### Tuning the extinction coefficient at 589 nm of Mg4ZnHgAs4 (P3m1) by changing the strain along [0001] under uniaxial stress

Using PBEsol in GPAW, we will search for the strain along [0001] under uniaxial stress at which the extinction coefficient at 589 nm of Mg4ZnHgAs4 (P3m1) comes to 1.48, allowing a deviation of 0.01. In this tutorial, the only settings we can run are -4.5, -3, -1.5 and 0 %.

To begin, a run at 0 % yields 1.56. Because we started at an extreme setting and the result was too high, there is only one direction left to go. Next comes −3 %, which gives 1.42.

A straight line through the last two runs reaches the target at about −1.7 %. The nearest available setting is −1.5 %, which gives 1.48. This result is close enough to the target of 1.48, and the search stops here after three runs.